Which of 12 crystals with the Heusler structure has an elastic constant C12 of 89 GPa, within 2 GPa? Candidates are calculated one by one, using PET-OMAD-S in UPET 0.3.1. Previous calculations provide the volume per atom for each candidate, as follows.

\begin{tabular}{lr}
\hline
candidate & volume per atom (Å³) \\
\hline
ZrInNi2 & 15.12 \\
Al2NiCu & 12.23 \\
YInAu2 & 20.37 \\
LiZn2Ru & 13.00 \\
ZrGaNi2 & 13.73 \\
Li2MgPb & 19.10 \\
HfInPd2 & 17.21 \\
AlCu2Ru & 12.47 \\
AuPd2Bi & 17.70 \\
ScInNi2 & 14.78 \\
HfInAg2 & 18.56 \\
AgPd2Bi & 17.62 \\
\hline
\end{tabular}

For crystals with the Heusler structure, previous results indicate that the elastic constant C12 is mostly lower where the volume per atom is larger. The choice of the next candidate follows this trend.

Starting with ZrInNi2, the elastic constant C12 comes out at 120 GPa. Being too high, this points towards a larger volume per atom. The candidate AgPd2Bi, with a volume per atom of 17.62 Å³, gives 120 GPa. The value exceeds the target. We therefore moved to YInAu2, whose volume per atom is larger at 20.37 Å³, and obtained 90 GPa. That identifies the crystal sought. The search is complete after three runs.